## Matching a set longitudinal speed of sound within crystals that contain magnesium

Target: a longitudinal speed of sound of 4.92 km/s, give or take 0.10 km/s. Candidates: 12 crystals that contain magnesium. Method: PBEsol in GPAW, one crystal per run.

The table lists the mean nearest-neighbour distance of every candidate, taken from earlier calculations.

| candidate | structure | mean nearest-neighbour distance (Å) |
|---|---|---|
| MgCdSe2 | P-4m2 | 2.5852 |
| MgCdS2 | P-4m2 | 2.4648 |
| Li4Mg4BiAs3 | P-43m | 2.7127 |
| CsKMgSe2 | P-4m2 | 2.9757 |
| MgF2 | rutile | 1.9909 |
| MgZnSe2 | R-3m | 2.6628 |
| MgZnHF3 | Cmcm | 1.8553 |
| MgPbTeSe | R3m | 2.9070 |
| KMgF3 | cubic perovskite | 2.1561 |
| Mg4SeO3 | Pm-3m | 2.3254 |
| Mg6BiAs3 | Cm | 2.6785 |
| Mg3Ni | Cu3Au type | 2.8973 |

In earlier results for crystals that contain magnesium, mean nearest-neighbour distance and longitudinal speed of sound mostly move in opposite directions: a larger mean nearest-neighbour distance, a lower longitudinal speed of sound. That tells us where to look.

MgPbTeSe first. Its longitudinal speed of sound is 3.59 km/s.

The value falls short. A smaller mean nearest-neighbour distance should help, so MgCdSe2, at 2.5852 Å. It gives 3.94 km/s.

Too low. So next a crystal with a smaller mean nearest-neighbour distance: MgCdS2, whose mean nearest-neighbour distance is 2.4648 Å. It gives 4.86 km/s.

That fits, so the search stops with this crystal after three runs.